**Searching crystals of space group P4/mmm for a target formation energy**

We want a crystal among 11 crystals of space group P4/mmm whose formation energy is −0.7423 eV/atom to within 0.1000 eV/atom. Each candidate is calculated separately with SevenNet-0 in SevenNet 0.13.0.

Earlier calculations give the mean nearest-neighbour distance of each candidate:

```
candidate	mean nearest-neighbour distance (Å)
Ba2SnPbO6	2.2858
TiNbC2	2.2096
HfSnPb2O6	2.2334
Zr2AuSbO6	2.2181
Ti2AlCuO6	2.0483
Al4Ni3Pd	2.5232
KSrHf2O6	2.2454
Ba2HfNbO6	2.2584
SnPb3Te3Se	3.1651
Zn2TeSe	2.7858
LaLuSn6	3.3088
```

The choice follows a trend from earlier results for crystals of space group P4/mmm: where the mean nearest-neighbour distance is larger, the formation energy is mostly higher as well.

The first candidate is KSrHf2O6, with a formation energy of −2.9833 eV/atom. The value is too low. Moving to a larger mean nearest-neighbour distance, we take SnPb3Te3Se, whose mean nearest-neighbour distance is 3.1651 Å, and obtain −0.4341 eV/atom. To bring the value down, the next choice has a smaller mean nearest-neighbour distance: Zn2TeSe, with 2.7858 Å, giving −0.2850 eV/atom. The result for Zn2TeSe moved away from the target, against the rule of thumb, so the mean nearest-neighbour distance is not all that counts. The search continues. Since the value exceeds the target, we pick Al4Ni3Pd, with a smaller mean nearest-neighbour distance of 2.5232 Å. Its result is −0.7401 eV/atom. This crystal is the one that was looked for, so the search ends after four runs.